# Determination of the share of Ga replaced by Al that gives Ga3In2As5 (C2) a specified formation energy

The aim is to determine at which share of Ga replaced by Al the formation energy of Ga3In2As5 (C2) reaches -0.282 eV/atom, within 0.005 eV/atom. This is addressed with calculations at the LDA level in SIESTA. Calculations are available only at 0, 33.3, 66.7 and 100 %.

The search begins at 66.7 %, where the result is -0.354 eV/atom.
Since the result falls short of the target and the direction of the dependence is not yet known, a further run follows at 0 %. The result there is -0.284 eV/atom.
With this result inside the tolerance, the search is complete after two runs.